## Search over pressure for a chosen volume per atom of W4SeS7 (P3m1)

This search looks for the pressure at which the volume per atom of W4SeS7 (P3m1) hits 16.710 Å³ to within 0.030 Å³, using GFN1-xTB as implemented in tblite 0.8.0. Runs are possible only at 0, 0.5, 1 and 2 GPa.

We start at 0 GPa and get 17.256 Å³. The value so far is too high. Since pressure lowers the volume per atom, the next setting to try is 0.5 GPa, which gives 17.108 Å³. A straight line through the last two runs reaches the target at about 1.84 GPa. The nearest setting we can use is 2 GPa, and it gives 16.724 Å³. That meets the target of 16.710 Å³ within the tolerance, so no further runs are needed.

To keep the record complete, every run described above appears in the table below, earliest first.

| pressure (GPa) | volume per atom (Å³) |
|---|---|
| 0 | 17.256 |
| 0.5 | 17.108 |
| 2 | 16.724 |